The aim was to find the pressure at which the density of TlCu2Te2 (I4/mmm) reached 8.269 g/cm³, within 0.030 g/cm³. This was determined by calculations with PBE in VASP. At no setting other than 0, 1, 2 and 3 GPa was a run possible.

The first run, at 0 GPa, gave 7.642 g/cm³. It was known that pressure raises the density. As the value was too low, 1 GPa was chosen next, and it gave 7.871 g/cm³. The straight line through the two most recent results crossed the target near 2.7 GPa. At 3 GPa, the nearest available setting, the result was 8.261 g/cm³. This was within the tolerance, and the search ended.